Out of 8 crystals of space group P2_1/c, one with a Young's modulus of 156.55 GPa is wanted, within 4.00 GPa. The Young's modulus of each candidate is calculated separately, with MACE-MPA-0 in MACE. The table below lists the volume per atom of every candidate, taken from earlier calculations.

```
candidate,volume per atom (Å³)
TaMoO4,11.40
VWO4,11.66
Y2ZrCdO6,14.23
TiTaO4,10.50
TaSeN,14.85
TaFeO4,11.51
CaLa2TiO6,13.81
CaLa2SnO6,14.62
```

Earlier results for crystals of space group P2_1/c show that those with a larger volume per atom mostly have a lower Young's modulus. This guides the choice of candidates.

The search begins with TiTaO4. Its Young's modulus is 222.37 GPa. The result is above the target. We therefore move to a crystal with a larger volume per atom, namely VWO4 (11.66 Å³), which gives 179.15 GPa. Since the value is too high, the next choice is CaLa2TiO6, with a larger volume per atom of 13.81 Å³. The result is 163.80 GPa. From the last two results, a straight line reaches the target at a volume per atom of roughly 14.83 Å³. The remaining candidate closest to this is TaSeN, at 14.85 Å³, and it gives 157.73 GPa. This is the crystal the search was looking for.